### Tuning the mean nearest-neighbour distance of Ti2MnCdO6 (R3) by biaxial strain in the (0001) plane

This memo reports a search for the biaxial strain in the (0001) plane at which Ti2MnCdO6 (R3) has a mean nearest-neighbour distance of 1.9432 Å, to within 0.0010 Å. All runs use PBE in Quantum ESPRESSO 7.5. Runs are available only at -0.75, 0, +0.75 and +1.5 %.

A first calculation at 0 % returns 1.9459 Å.

The value so far is too high. Since stretching a crystal usually moves its atoms apart, the next run moves to -0.75 %, which gives 1.9407 Å.

Result of the search: no setting found. The target, 1.9432 Å, falls between the values for the neighbouring settings -0.75 % and 0 %, and neither is close enough. -0.75 % is nearer, at 1.9407 Å. Interpolating linearly, the target would be reached at about -0.39 %.